**Pressure as a handle on the density of ScCuS2 (P3m1)**

Here's a search for the pressure at which ScCuS2 (P3m1) has a density of 3.98 g/cm³ (tolerance 0.01 g/cm³). All runs are PBE, done in SIESTA 5.4.2. Only 0, 1.5, 3 and 6 GPa are available as settings for the runs, so intermediate values can't be checked directly.

At 0 GPa, the first calculation comes out at 3.85 g/cm³.

As the value is too low and pressure raises the density, the search shifts to 1.5 GPa. That run gave 3.92 g/cm³.

Going by a straight line through the previous two points, the target should be near 2.8 GPa. At 3 GPa, the nearest setting on offer, the result is 3.98 g/cm³.

3 GPa does it, with 3.98 g/cm³. The target of 3.98 g/cm³ was reached in three runs.